This entry seeks the biaxial strain in the (001) plane at which CoNi3Si2 (P2_1/m) has a density of 7.507 g/cm³. A deviation of 0.020 g/cm³ is accepted. The runs use LDA in SIESTA 5.4.2. Runs are available only at the following settings: 0, +1.2, +2.4 and +3.6 %.

At 0 % the result is 7.817 g/cm³.

The result up to now is too high. The relevant fact is that stretching a crystal usually lowers its density. This points toward +1.2 %. At +1.2 % the value is 7.713 g/cm³.

A straight line through the two latest points reaches the target at roughly +3.6 %. The setting +3.6 % comes closest. The run there gives 7.510 g/cm³.

This is close enough to the target. No further runs are needed.

All runs described above appear in the following table. They are given in the order of execution.

```json
[
  {"strain (%)": 0, "density (g/cm³)": 7.817},
  {"strain (%)": 1.2, "density (g/cm³)": 7.713},
  {"strain (%)": 3.6, "density (g/cm³)": 7.510}
]
```